Among 11 crystals that contain potassium, we look for a maximum zone-centre phonon frequency without LO shift of 681.03 cm⁻¹. Anything within 30.00 cm⁻¹ will do. The maximum zone-centre phonon frequency without LO shift comes from LDA calculations in VASP 6.6.1, done for one candidate after another.

The table below lists the volume per atom for each candidate. These values come from earlier calculations.

<table>
<tr><th>candidate</th><th>volume per atom (Å³)</th></tr>
<tr><td>RbKPb2O3 (R-3m)</td><td>22.0</td></tr>
<tr><td>K2Se3 (Cmc2_1)</td><td>27.3</td></tr>
<tr><td>KPbIBrCl (Pmmm)</td><td>39.4</td></tr>
<tr><td>K2PtSeS (Pmmm)</td><td>23.9</td></tr>
<tr><td>CsKO (half-Heusler)</td><td>23.9</td></tr>
<tr><td>KAg2BN2 (I4/mmm)</td><td>14.0</td></tr>
<tr><td>K2O (antifluorite)</td><td>19.9</td></tr>
<tr><td>KNaH2 (P4/mmm)</td><td>17.1</td></tr>
<tr><td>KMgSb (P4/nmm)</td><td>29.9</td></tr>
<tr><td>Cs2KYF6 (Fm-3m)</td><td>19.3</td></tr>
<tr><td>RbKSn2O3 (R-3m)</td><td>20.8</td></tr>
</table>

For crystals that contain potassium, past results show a trend. When the volume per atom is larger, the maximum zone-centre phonon frequency without LO shift is mostly lower. We let this guide the search.

The first candidate is RbKSn2O3. Its maximum zone-centre phonon frequency without LO shift comes out at 719.09 cm⁻¹. Above the target, so the next candidate should have a larger volume per atom. RbKPb2O3, at 22.0 Å³, gives 668.73 cm⁻¹. We have found the crystal we were looking for. The search is over.